Which of 12 crystals that contain indium has a band gap of 0.715 eV, within 0.090 eV? I calculate the band gap one candidate at a time with HSE06 in VASP 6.6.1. Earlier calculations give the mean nearest-neighbour distance of each candidate:

| candidate | mean nearest-neighbour distance (Å) |
|---|---|
| Ga3InSb4 (P-43m) | 2.69 |
| Mg2InCuS4 (I-42m) | 2.40 |
| In2BiP (P-4m2) | 2.68 |
| In2AgAsSe2 (I-4m2) | 2.63 |
| InCuSe2 (I-42d) | 2.49 |
| Zn2InCuS4 (I-42m) | 2.36 |
| In2S3 (Cc) | 2.45 |
| Ga3InP4 (P-43m) | 2.40 |
| MgIn2SnAs4 (I-4) | 2.61 |
| AlInP2 (P3m1) | 2.41 |
| AlGaIn2Te4 (I-42m) | 2.83 |
| InAgTeSe (Pc) | 2.68 |

Within crystals that contain indium, earlier results link a larger mean nearest-neighbour distance to a smaller band gap in most cases. I let this steer the search.

1. I start with Mg2InCuS4, which gives 2.494 eV.
2. The result is above the target. Next is In2BiP, whose mean nearest-neighbour distance is larger at 2.68 Å. It gives 0.000 eV.
3. The linear estimate from the last two runs is a mean nearest-neighbour distance near 2.60 Å. The closest remaining candidate is MgIn2SnAs4, at 2.61 Å. It gives 0.774 eV.

This crystal meets the target, which ends the search after three runs.